One candidate at a time, MACE-MPA-0 calculations in MACE give the shear modulus of 10 crystals of 5 elements, until one reaches 83 GPa within 3 GPa. For each candidate, the volume per atom is already known from earlier calculations:

```
candidate              volume per atom (Å³)
Ta3Nb4VC6N2 (Cm)                       11.3
Zr2AlIn2CdNi4 (Amm2)                   16.9
PdPtIr2Si2Ge2 (Pm)                     15.5
Ti4CoNi2IrSi4 (Pm)                     13.6
HfSi2Ge3Sn2O16 (Pmm2)                  10.3
SrSiGePbO6 (Pmmm)                      11.1
ScTiInSiO7 (P1)                        13.0
Ca2MgAs2H4O10 (P-1)                    11.0
Ti2MnAl2FeNi2 (P-4m2)                  12.4
CsRbKScH6 (F-43m)                      19.9
```

The choice of candidate follows a trend from earlier results for crystals of 5 elements: where the volume per atom is larger, the shear modulus is mostly lower.

For Zr2AlIn2CdNi4, the first candidate, the result is 35 GPa.

Since the value is below the target, a crystal with a smaller volume per atom is chosen next. This is Ti2MnAl2FeNi2, at 12.4 Å³, and it gives 79 GPa.

Drawing a straight line through the last two results places the target near a volume per atom of 12.0 Å³. Next is Ta3Nb4VC6N2 (11.3 Å³), which gives 84 GPa.

The result is close enough to the target, and the search stops at this crystal.